## Finding a crystal with a given lattice parameter c among crystals of space group P2_1/c

Which of 8 crystals of space group P2_1/c has a lattice parameter c of 8.0834 Å, within 0.1000 Å? We calculate the lattice parameter c for one candidate at a time, with PBE+D3(BJ) in CP2K 2026.2.

Each candidate comes with a known mean atomic mass, listed below.

```
candidate	mean atomic mass (u)
P2S3	31.6
AgF2	48.6
K2Zn2O3	36.7
P2Se3	59.8
Ca2SiO4	24.6
Ca2GeO4	31.0
P2Te3	88.9
K2Cd2O3	50.1
```

We draw on earlier results for crystals of space group P2_1/c. In these, a higher mean atomic mass mostly means a smaller lattice parameter c. That steers the choice.

K2Zn2O3 goes first. It gives 6.3698 Å. The result lies below the target. The next candidate needs a lower mean atomic mass. We take Ca2SiO4 (24.6 u) and get 9.1364 Å. The last two results give a linear estimate: a mean atomic mass of about 29.2 u. We take Ca2GeO4, at 31.0 u, as the nearest remaining candidate. It gives 9.2679 Å. The rule of thumb fails for Ca2GeO4. Its value moves the wrong way. The mean atomic mass explains only part of the trend. The search continues. We need a lower value, so we move to a higher mean atomic mass. P2S3 has 31.6 u and gives 8.0627 Å. So this crystal is the one we want. The search ends.